## Setting the mean nearest-neighbour distance of NbWSi2Ge2 (C2/m): a search over thickness of a film with (100) faces

Calculations with PBEsol in GPAW determine the thickness of a film with (100) faces at which NbWSi2Ge2 (C2/m) has a mean nearest-neighbour distance of 2.604 Å, to within 0.004 Å. Runs are available only at 4.1, 8.1, 12.2 and 16.3 Å.

First run, at 16.3 Å: 2.614 Å. Run one sat at the edge of the available settings and came out too high. With one side left to search, 12.2 Å is next. Result: 2.603 Å. This is within tolerance. The search ends.